The runs below search for the share of C replaced by Ge that gives C (diamond) a volume per atom of 12.71 Å³, allowing 0.70 Å³ either way. They were done with PBE in the unnamed plane-wave code. The data set contains runs for 0, 37.5, 50, 87.5 and 100 %, and for no other settings.

The first setting tried is 100 %, and the result is 23.91 Å³. The search started at one end of the available settings. That first value is too high, so the remaining candidates all lie on one side, and 50 % comes next. Its result is 12.22 Å³. That lies close enough to the target of 12.71 Å³, so no further runs are needed.